For GeO2 (rutile), we want the biaxial strain in the (001) plane at which its band gap equals 3.219 eV within 0.020 eV. Runs with HSE06@PBE in GPAW 26.7.0 settle this. The geometries were not relaxed in this step, but earlier with PBEsol. Calculations were possible only at -2, -1, 0, +1 and +2 %.

At 0 %, the first calculation gives 3.315 eV. The value is above the target. With only one run we cannot tell which direction helps, so we try +2 % as well, which gives 3.122 eV. From the last two runs, a linear estimate gives about +1.0 %. We take the nearest available setting, +1 %, and obtain 3.212 eV. Since the result now agrees with the target within the tolerance, no further runs are needed.